This search seeks the thickness of a film with (0001) faces for which the band gap of Rh2O3 (R-3c) equals 0.699 eV within 0.010 eV. All runs are r2SCAN+D3(BJ) calculations in the unnamed plane-wave code. Only the settings 4.7, 9.3, 14 and 18.7 Å are available for calculation.

Starting at 18.7 Å, the result is 0.727 eV. A value that is too high at the end of the range leaves only one direction open. This was the case for the first run. The next run used 9.3 Å. The calculation gave 0.698 eV. This result matches the target of 0.699 eV within the tolerance. The search ends here, after two runs.